### Adjusting biaxial strain in the (110) plane to reach a set strain normal to the plane for CsCaCl3 (cubic perovskite)

The biaxial strain in the (110) plane is sought at which CsCaCl3 (cubic perovskite) has a strain normal to the plane of 2.41 % (tolerance 0.20 %). Runs are done with PBE in VASP. Calculations are restricted to the settings -3, -1.5, +1.5 and +3 %.

Run 1 at +1.5 %: −1.12 %. Status: the value is too low. It is known that a crystal that is stretched in a plane usually gets thinner across it. Setting −1.5 % lies on the side this indicates, and its result is 1.17 %.

A straight line through the two latest points meets the target near −3.1 %, so −3 % is chosen. Result: 2.39 %. This meets the target: at −3 % the value is 2.39 %, after three runs.